In this example, runs with PET-MAD-S 1.6 in UPET are made at different settings of pressure until the mean nearest-neighbour distance of In3Cu2 (C2/m) lies within 0.002 Å of 2.682 Å. Only the settings 0, 2.5, 5 and 7.5 GPa can be computed.

At 0 GPa, the starting point, the result is 2.701 Å.

The current value is too high, and pressure usually brings the atoms closer together. Accordingly, 2.5 GPa is chosen next. It gives 2.683 Å. The target is reached within the tolerance after two runs, and the search ends here.